# Finding a match for a specified elastic constant C44 among crystals that contain lead

The goal was to identify which of 8 crystals that contain lead has an elastic constant C44 of 14.34 GPa to within 1.00 GPa. For this purpose, the elastic constant C44 was calculated with PBEsol in ABINIT 10.8.3, one candidate after another. Values of the formation energy for all candidates are available from earlier calculations and are listed below.

| candidate | formation energy (eV/atom) |
|---|---|
| MgPb2SeS2 (P-3m1) | -0.7909 |
| SnPb2SeS2 (P-3m1) | -0.5130 |
| CaPbF4 (R-3m) | -3.1719 |
| PbS (rock salt) | -0.5573 |
| PbTe (rock salt) | -0.3742 |
| CdPbSe2 (R-3m) | -0.5020 |
| PbSe (rock salt) | -0.5376 |
| PbZrO3 (cubic perovskite) | -2.4821 |

The choice of candidates was guided by earlier results for crystals that contain lead, in which a higher formation energy mostly goes together with a lower elastic constant C44.

The first candidate, PbSe, gives an elastic constant C44 of 17.64 GPa.

This is above the target, so we turned to a crystal with a higher formation energy, namely PbTe (-0.3742 eV/atom), which gives 14.96 GPa.

The crystal thus meets the target of 14.34 GPa within the tolerance and is the one the search was aimed at.